Finding the shear strain between [001] and [110] at which ZnAu (CsCl type) reaches a target Fermi velocity

Which shear strain between [001] and [110] gives ZnAu (CsCl type) a Fermi velocity of 15.048 ×10⁵ m/s, within 0.010 ×10⁵ m/s? Runs with PBE+D4 in CP2K are carried out until this is settled. Each run must use one of the following settings: 0, +1.5, +3 and +4.5 %.

Starting at 0 %, the value comes out as 15.180 ×10⁵ m/s. An initial value above the target, obtained at the limit of the range, left settings on only one side to try. Next was +1.5 %: 15.127 ×10⁵ m/s. The value moved toward the target without reaching it. Continuing in the same direction, +3 % gives 15.043 ×10⁵ m/s. The result falls within the tolerance, and the search stops after three runs.